## Mean nearest-neighbour distance of SrO (rock salt) as a function of pressure

The pressure at which the mean nearest-neighbour distance of SrO (rock salt) comes to 2.539 Å, within 0.003 Å, is sought. Calculations were performed with r2SCAN in VASP 6.6.1. No settings other than 0, 2, 4, 6 and 8 GPa were considered in the calculations.

The first run, at 8 GPa, gives 2.523 Å. The next run used 6 GPa, which gave 2.537 Å. This setting was chosen on the side indicated by physics, since pressure usually brings the atoms closer together and the preceding value was too low. The target 2.539 Å is thereby reached within the tolerance, and no further runs were made.